In this part I wanted to find out at which biaxial strain in the (001) plane the band gap of Hf3Si3N8 (C2) reaches 1.821 eV, within 0.007 eV. To answer this I ran calculations with PBEsol in VASP. I could only run the calculations at -0.5, 0, +0.5 and +1 %.

My first run, at -0.5 %, gave 1.680 eV.

I began with the extreme setting, but the value it gave was too low. All remaining settings lay on one side of it. With +0.5 % I obtained 1.775 eV.

I drew a straight line through my last two results, which crosses the target near +0.98 %. The nearest setting available was +1 %, giving 1.820 eV.

Since this lies within the tolerance, I took it as the final result and stopped.